Searching crystals of four elements for a target Young's modulus

This exercise looks for a Young's modulus of 174.67 GPa, within 6.00 GPa, among 12 crystals of four elements. Candidates are run one after the other with MACE-MPA-0 in MACE. The following table gives the volume per atom of the candidates, taken from earlier calculations.

| candidate | structure | volume per atom (Å³) |
|---|---|---|
| BaSrTa2O6 | P4/mmm | 13.745 |
| Ti4V4CN7 | Amm2 | 9.077 |
| FeCoPdPt | Pmmm | 13.803 |
| Gd2AlGaO6 | C2/m | 12.022 |
| Sr2RuPbO6 | P4/mmm | 14.251 |
| Co3WSi3Ge | R3 | 12.207 |
| TaNbSiC | R3m | 14.266 |
| ScAl2InN4 | Pm | 12.744 |
| Al2Ga2As3P | Amm2 | 22.810 |
| K2NbBiO6 | R3 | 16.901 |
| TaNb2CN2 | C2/m | 11.109 |
| YTiAl2O6 | R3 | 10.430 |

For crystals of four elements, earlier results link a larger volume per atom to a lower Young's modulus in most cases. The choice of candidates follows this rule.

Starting with K2NbBiO6, we get 70.64 GPa.

We need a higher value and therefore a smaller volume per atom. The next candidate, Gd2AlGaO6 (12.022 Å³), yields 186.44 GPa.

A straight line through the last two results puts the target at a volume per atom of about 12.518 Å³. Of those left, ScAl2InN4 comes nearest (12.744 Å³), and it gives 178.23 GPa.

The result matches the target of 174.67 GPa, so this is the crystal sought. The search ends after three runs.